The task is to find, among 13 crystals of four elements, a crystal whose band gap is 2.347 eV, with a tolerance of 0.100 eV. Each candidate is calculated in turn using PBEsol in the unnamed plane-wave code. Earlier calculations give the formation energy for every candidate, as set out in the following table.

| candidate | structure | formation energy (eV/atom) |
|---|---|---|
| Li2TaNbO6 | R3 | −2.6952 |
| TiAlCoRu | F-43m | −0.7322 |
| In2BAsP2 | Cm | −0.0222 |
| Ba2ZrTiS6 | Fm-3m | −1.7995 |
| Cd2SiSnP4 | I-4 | −0.1501 |
| ThPbI5Br | Cc | −1.2348 |
| La2ScInO6 | P2_1/c | −3.0869 |
| Sc4AlInN6 | Cmmm | −1.4790 |
| TaNbH2O6 | R3 | −2.0323 |
| Zr4TiSn3O16 | Pmm2 | −2.7460 |
| K2BiSbO4 | C2 | −1.4792 |
| Ca2V2S3O3 | Fmm2 | −1.9983 |
| ZrSnPb2O6 | Pmm2 | −2.0007 |

For crystals of four elements, previous results indicate that the band gap is mostly smaller where the formation energy is higher. The search makes use of this when choosing the next crystal.

The first candidate is La2ScInO6, whose band gap comes out as 3.690 eV.

The result is above the target. We therefore move to a higher formation energy and take TaNbH2O6 (−2.0323 eV/atom), which gives 2.315 eV.

This crystal meets the requirement, and the search is complete.